Among 11 crystals that contain nickel, which one reaches a maximum zone-centre phonon frequency without LO shift of 293 cm⁻¹, within 10 cm⁻¹? We calculate the maximum zone-centre phonon frequency without LO shift with PET-OMat-S in UPET, candidate by candidate.

The candidates and their known mean atomic mass:

| candidate | structure | mean atomic mass (u) |
|---|---|---|
| Al2GaNi2Pt | Cmmm | 72.7 |
| CoNi2Ru | F-43m | 69.3 |
| Co3Ni2Ir | P-3m1 | 81.1 |
| Zn2Ni3O5 | R-3m | 38.7 |
| CrNiC2O6 | R-3 | 23.1 |
| Mn3FeNiPd3 | Imm2 | 74.8 |
| Mn2NiAuSb2 | R3m | 101.5 |
| In2NiCu2Ag3 | Amm2 | 92.4 |
| NiPtSi | P3m1 | 94.0 |
| AlNi2W | Heusler | 82.1 |
| Fe3Ni4Pd2Pt3 | Pmm2 | 100.0 |

Earlier results for crystals that contain nickel show a trend. Those with a higher mean atomic mass mostly have a lower maximum zone-centre phonon frequency without LO shift. We use this to guide the choice. We start with In2NiCu2Ag3. The result is 189 cm⁻¹. The last result is too low. So the next candidate has a lower mean atomic mass: AlNi2W, at 82.1 u. It gives 296 cm⁻¹. This is the crystal we were looking for. Its result matches the target, 293 cm⁻¹.